**Finding the pressure that gives AlB3N4 (Imm2) the wanted band gap**

The question is at which pressure the band gap of AlB3N4 (Imm2) reaches 3.64 eV, within 0.02 eV. I answer it with HSE06@PBE calculations in GPAW. Structural relaxation was done separately, with r2SCAN+D3(BJ), before the calculations reported here. Runs are available only at 0, 1.5, 3 and 4.5 GPa.

Starting point: 4.5 GPa, with a result of 3.51 eV. I began at one end of the available settings. The value was too low, so the only settings left to try were on one side, and I continued with 3 GPa. It gave 3.65 eV. That is within tolerance, so I stopped there.